The task in this exercise is to find the biaxial strain in the (001) plane that brings the strain normal to the plane of AlGaO3 (Cm) to −0.580 %, to within 0.100 %, using MACE-MPA-0 as implemented in MACE 0.3.16. Calculations are available only at the following settings: -2, -1, +1 and +2 %.

We begin at −2 % and obtain 1.208 %. The value so far is too high. Because a crystal that is stretched in a plane usually gets thinner across it, the next setting should lie on the side this indicates, so we try +1 %. It gives −0.511 %. With this result inside the tolerance, the search ends after two runs.